The search covers 9 crystals that contain chlorine, with the goal of an elastic constant C13 of 10.8 GPa to within 0.3 GPa. Candidates are calculated one by one with rev-vdW-DF2 as implemented in VASP.

Earlier calculations give the volume per atom of each candidate, as listed in the following table.

\begin{tabular}{lrr}
\hline
candidate & structure & volume per atom (Å³) \\
\hline
Hg2ICl & I4mm & 31.96 \\
SnPbCl4 & R-3m & 30.03 \\
CaCl2 & R-3m & 27.30 \\
CdPb2Cl6 & P3m1 & 28.59 \\
MgCl2 & R-3m & 22.15 \\
MnCl2 & R-3m & 22.43 \\
HgCl & I4/mmm & 27.56 \\
CoCl2 & R-3m & 19.94 \\
LiCl & I4/mmm & 19.83 \\
\hline
\end{tabular}

Earlier results for crystals that contain chlorine show that those with a larger volume per atom mostly have a higher elastic constant C13. This guides the choice of candidates. For the first candidate, HgCl, the calculated elastic constant C13 is 17.9 GPa. The result lies above the target, so the search turns to MgCl2, whose volume per atom of 22.15 Å³ is smaller. Its calculated value is 8.6 GPa. A straight line through the last two results places the target at a volume per atom of about 23.43 Å³. Of the remaining candidates, MnCl2 comes nearest, with 22.43 Å³, and it gives 10.8 GPa. For MnCl2, the result of 10.8 GPa agrees with 10.8 GPa within the tolerance, completing the search after three runs.